We search 13 bismuth-doped crystals for a crystal with a change in volume per atom of 0.79 %, accepting deviations up to 0.10 %. Each candidate is calculated separately with MACE-MPA-0+D3(BJ) in MACE 0.3.16. For each candidate, the distance to the site's neighbours is already known from previous calculations, as the table shows.

| candidate | crystal structure | defect | mean distance to neighbours (Å) |
|---|---|---|---|
| InS | R3m | Bi-doped, cell of 28 atoms | 2.843 |
| SnSeS | P-3m1 | Bi-doped, −0.8% biaxial strain in the (0001) plane, cell of 24 atoms | 3.009 |
| Mo4SeS7 | Pm | Bi-doped, cell of 24 atoms | 2.637 |
| Ga2CdSe4 | I-4 | Bi-doped, cell of 35 atoms | 2.830 |
| SiSe2 | Ibam | Bi-doped, cell of 48 atoms | 2.786 |
| Ga2Se3 | I4_1md | Bi-doped, cell of 40 atoms | 2.775 |
| Mo4Se3S5 | P3m1 | Bi-doped, cell of 36 atoms | 2.831 |
| Si3N4 | Fd-3m | Bi-doped, cell of 28 atoms | 2.154 |
| W2SeS3 | P3m1 | Bi-doped, cell of 24 atoms | 2.675 |
| MoSeS | P-3m1 | Bi-doped, cell of 36 atoms | 2.692 |
| CdH2O2 | P-3m1 | Bi-doped, cell of 45 atoms | 2.393 |
| HgSe | P3_221 | Bi-doped, cell of 24 atoms | 2.774 |
| ZrHfSnS6 | P3m1 | Bi-doped, cell of 36 atoms | 2.701 |

Earlier results for bismuth-doped crystals show that those with a larger distance to the site's neighbours mostly have a smaller change in volume per atom, and this guides the choice of the next candidate. The search starts with Bi-doped Mo4SeS7, whose change in volume per atom is calculated to be 3.02 %. To bring the value down toward the target, a crystal with a larger distance to the site's neighbours is chosen next: Bi-doped SnSeS, at 3.009 Å, which gives 0.76 %. With 0.76 %, Bi-doped SnSeS satisfies the target of 0.79 %, and the search ends after two runs.